## Matching a wanted density within a set of crystals that contain niobium

The task is to find, among 11 crystals that contain niobium, one whose density is 11.3 g/cm³, within 0.3 g/cm³. Candidates are calculated one after another with r2SCAN in VASP. Here are the candidates with their known mean atomic masses:

| candidate | structure | mean atomic mass (u) |
|---|---|---|
| TiTa2Nb2Ru5 | P4/mmm | 110.09 |
| SrCaHfNbO6 | F-43m | 49.51 |
| Nb3Ge | Cu3Au type | 87.84 |
| TiNb2N3 | P4/mmm | 45.95 |
| KScNb2O6 | I-42m | 36.59 |
| TaNb3N4 | Pm-3m | 64.46 |
| TaNbW2 | Pmmm | 160.38 |
| TaNbC | P-3m1 | 95.29 |
| HfNb5CN5 | P3m1 | 60.42 |
| Nb2GaC | P6_3/mmc | 66.89 |
| NbMoS4 | Cmmm | 52.85 |

We choose candidates with one rule in mind: in earlier results for crystals that contain niobium, those with a higher mean atomic mass mostly had a higher density.

The calculation for TaNbW2, our first candidate, gives a density of 15.8 g/cm³. That result is too high, so a crystal with a lower mean atomic mass comes next: TaNbC, whose mean atomic mass is 95.29 u. It gives 11.3 g/cm³. The value is within the tolerance, so the search ends with this crystal after two runs.